At which pressure does the volume per atom of SiO2 (P3_221) reach 9.56 Å³, within 0.10 Å³? Calculations with non-SCC DFTB in DFTB+ answer this question. Runs are restricted to 0, 4, 8 and 16 GPa, and no intermediate settings can be computed.

A first run at 0 GPa results in 12.30 Å³.

So far the value is too high. Since pressure lowers the volume per atom, the next setting lies on the side that corrects this, and 8 GPa gives 10.39 Å³.

Right direction, not far enough. Going further, to 16 GPa, gives 9.58 Å³.

Since the result falls within the tolerance of the target, the search ends.